I want to find, among 9 crystals of three elements, one with a mean nearest-neighbour distance of 2.77 Å within 0.03 Å. Each candidate is calculated separately with PET-MAD-S 1.6 in UPET 0.3.1. Below is the mean atomic mass of every candidate, known before the search.

| candidate | structure | mean atomic mass (u) |
|---|---|---|
| ZrWB4 | P-6m2 | 53 |
| SrAuSi3 | I4mm | 74 |
| MoSiC2 | P3m1 | 37 |
| In4AsP3 | Pmm2 | 78 |
| Na3V6N11 | P4bm | 26 |
| Ag2BrCl | R-3m | 83 |
| HfTi2N3 | Immm | 53 |
| Ge5Te3S2 | I4/mmm | 81 |
| TaNb6C7 | R-3m | 59 |

I choose using a trend from earlier results for crystals of three elements: where the mean atomic mass is higher, the mean nearest-neighbour distance is mostly larger as well.

The first candidate is SrAuSi3. Its mean nearest-neighbour distance is 2.67 Å. The result is below the target. Next I try In4AsP3, whose mean atomic mass is higher (78 u), and obtain 2.57 Å. This is against the rule of thumb: In4AsP3 lies further from the target. Other factors besides the mean atomic mass matter, so I keep searching. To bring the value up I need a higher mean atomic mass, so I calculate Ag2BrCl (83 u) and find 2.81 Å. Linear estimate: a mean atomic mass of about 82 u. Among the remaining crystals Ge5Te3S2 is closest, with 81 u, and I find 2.75 Å. That matches the target of 2.77 Å within the tolerance, so I stop here.